The band gap of crystals with the half-Heusler structure: looking for a match

The task is to find, among 10 crystals with the half-Heusler structure, a crystal with a band gap of 0.443 eV give or take 0.030 eV. We work through the candidates one by one, using LDA in Elk. The atomic positions and cell shapes were relaxed in advance, using PBE. The table below lists the mean atomic mass of each candidate, which is already known.

```json
[
  {"candidate": "ZrPtGe", "mean atomic mass (u)": 119.64},
  {"candidate": "TiNiSn", "mean atomic mass (u)": 75.09},
  {"candidate": "NbFeSb", "mean atomic mass (u)": 90.17},
  {"candidate": "ZrPtSn", "mean atomic mass (u)": 135.00},
  {"candidate": "HfPtGe", "mean atomic mass (u)": 148.73},
  {"candidate": "TiPtSn", "mean atomic mass (u)": 120.55},
  {"candidate": "TaFeSb", "mean atomic mass (u)": 119.52},
  {"candidate": "MgCuN", "mean atomic mass (u)": 33.95},
  {"candidate": "ScPdSb", "mean atomic mass (u)": 91.05},
  {"candidate": "HfPtSn", "mean atomic mass (u)": 164.09}
]
```

Earlier results for crystals with the half-Heusler structure show that those with a higher mean atomic mass mostly have a larger band gap as well. We use this to guide the choice among the candidates.

First up is ZrPtGe. Its band gap is 1.189 eV.

The value lies above the target, so we turn to MgCuN, whose mean atomic mass of 33.95 u is lower. It comes out at 0.000 eV.

Joining the last two results with a straight line points to a mean atomic mass of about 65.88 u. Among the remaining crystals, TiNiSn is closest with 75.09 u. It yields 0.448 eV.

So this crystal is the one we were searching for, and we can stop here.